**The maximum atomic spin moment of Al2FeRuO6 (R3) as a function of biaxial strain in the (0001) plane**

At which biaxial strain in the (0001) plane does the maximum atomic spin moment of Al2FeRuO6 (R3) reach 3.309 μB, within 0.007 μB? This is answered here by calculations with PBEsol in Quantum ESPRESSO. For reference, the available settings are 0, +0.75, +1.5 and +2.25 %, and no others.

A first run is made at 0 %. The result is 3.290 μB. Since the first run already used the outermost setting and fell short, only one side of the range is left to try. With +1.5 %, the value comes out at 3.354 μB. A linear estimate based on the two most recent runs points to about +0.45 %. Running at the nearest setting, +0.75 %, gives 3.325 μB. The search ends without a match. The target of 3.309 μB lies between the results for 0 % and +0.75 %, two neighbouring settings, but neither is within the tolerance. The closest is +0.75 %, with 3.325 μB. A straight line between the two results reaches the target at about +0.41 %.